Which of the crystals of space group Pm has the minimum direct gap we want

Which of these 12 crystals of space group Pm has a minimum direct gap of 3.480 eV, within 0.100 eV? We'll check them one by one, using mBJ in VASP. We didn't relax the structures in this step. They'd been relaxed with PBEsol before. We don't have to calculate the mean atomic mass. It's already known for every candidate:

```
candidate    mean atomic mass (u)
KInH2Se2                    52.31
Si2Ge3SnN8                  36.06
ScAlB2N4                    18.70
Sc4Al3GaN8                  27.66
AlGa2BN4                    29.16
ZrHfTi2Se8                  83.10
Al3InO6                     29.18
ZrHfTi2S8                   51.83
Ag2TeH2O                    60.23
K2TaNbO6                    44.80
Na2Sb2TeSe3                 81.75
ZrHfTi2O8                   41.12
```

Here is a useful trend. Among crystals of space group Pm, when the mean atomic mass is higher, the minimum direct gap is mostly smaller. Earlier results show this. We follow it.

First candidate: AlGa2BN4. Result: 3.978 eV. Too high. So next we want a higher mean atomic mass. That's Si2Ge3SnN8, at 36.06 u. It gives 3.497 eV. So this is the crystal we were looking for.